## Choice of thickness of a film with (110) faces for a target work function in ZnO (rock salt)

Problem: at which thickness of a film with (110) faces does the work function of ZnO (rock salt) reach 5.130 eV, within 0.006 eV? Calculations with PBE in Quantum ESPRESSO answer this. Runs can be carried out at 4.6, 7.7, 10.7 and 13.8 Å and at no other setting.

A first calculation at 4.6 Å returns 4.971 eV.

The first run lies at a limit of the range, and its result is too low. Only one direction is left. The run at 7.7 Å gives 5.007 eV.

Not yet far enough. Continuing to 10.7 Å yields 5.128 eV.

The tolerance is met, so no further run is needed.